## Finding a crystal with a wanted maximum zone-centre phonon frequency without LO shift among crystals that contain nickel

Here we look for a crystal with a maximum zone-centre phonon frequency without LO shift of 200.36 cm⁻¹, within 8.00 cm⁻¹, among 12 crystals that contain nickel. One candidate at a time is calculated with MACE-MPA-0 using MACE. We already know the mean atomic mass of all candidates. It is listed below.

| candidate | structure | mean atomic mass (u) |
|---|---|---|
| Co2NiSi2 | P3m1 | 46.55 |
| Ni4SiGe3 | Cm | 60.09 |
| LaGaInNi | Cmmm | 95.54 |
| RbScNiN2 | P-4m2 | 43.43 |
| ZrNi2Sn | P6_3/mmc | 81.83 |
| VNiSi4 | R-3m | 37.00 |
| Fe3NiCuPt | Pm | 80.81 |
| Co4Ni5Mo3 | P4/mmm | 68.09 |
| Mn2Ni3Cu3 | P-4m2 | 59.57 |
| Ni3RuSi8 | P4/mmm | 41.82 |
| Co2Ni3Pt3 | Pmmm | 109.90 |
| NiPdSi2 | Pm | 55.32 |

Since earlier results for crystals that contain nickel show that a higher mean atomic mass mostly comes with a lower maximum zone-centre phonon frequency without LO shift, the mean atomic mass gives us a hint about where to look. As a first try, VNiSi4 gives 314.82 cm⁻¹. That is too high, so next is a crystal with a higher mean atomic mass: Ni4SiGe3, at 60.09 u. It gives 341.58 cm⁻¹. Contrary to expectation, Ni4SiGe3 moved the result away from the target. The mean atomic mass alone does not decide the outcome, and the search goes on. Because the result is too high, we choose ZrNi2Sn, whose mean atomic mass of 81.83 u is higher. Its result is 229.90 cm⁻¹. The value lies above the target. A crystal with a higher mean atomic mass is therefore next: LaGaInNi, whose mean atomic mass is 95.54 u. It gives 205.34 cm⁻¹. This crystal matches the target, which ends the search after four runs.